**Lattice parameter a of Li8PtO6 (R-3) as a function of pressure**

This search uses PET-OMat-S in UPET to find out at which pressure the lattice parameter a of Li8PtO6 (R-3) comes to 5.42 Å, within 0.01 Å. Runs can be done only at 0, 2.5, 5 and 10 GPa, and at no other settings.

First up is 0 GPa, giving 5.46 Å. 2.5 GPa comes next, because the value is too high and pressure usually shortens the lattice parameters. This run gives 5.42 Å. That is within tolerance of the target, so the search stops here after two runs.